Among 12 crystals that contain hafnium we look for a crystal whose volume per atom is 24.81 Å³ to within 0.70 Å³. Each candidate is calculated separately with PBE, using the unnamed code.

Known mean atomic masses of the candidates:

```
candidate  structure  mean atomic mass (u)
ZrHfSe3       P6/mmm                 101.3
Hf4Br         P4/mmm                 158.8
HfH6          I4/mmm                  26.4
HfTi5N6        P-3m1                  41.8
CeHf3O8         Cmmm                  67.0
HfSi3O8          P-4                  32.6
Hf3H4           Pmmm                  77.1
HfAg2Sn2      I4/mmm                 126.3
HfGa2As2      P6/mmm                  93.6
Hf3H            Pnma                 134.1
La2HfO2        P-3m1                  97.7
Hf2Br         P6/mmm                 145.6
```

The choice is guided by a trend seen in earlier results for crystals that contain hafnium: where the mean atomic mass is higher, the volume per atom is mostly larger.

The calculation for Hf3H, the first candidate, gives a volume per atom of 17.63 Å³. The last value is too low. Choosing a higher mean atomic mass leads to Hf4Br, with a mean atomic mass of 158.8 u, which gives 25.27 Å³. Since this value is within the tolerance of the target, the crystal is the one sought, found after two runs.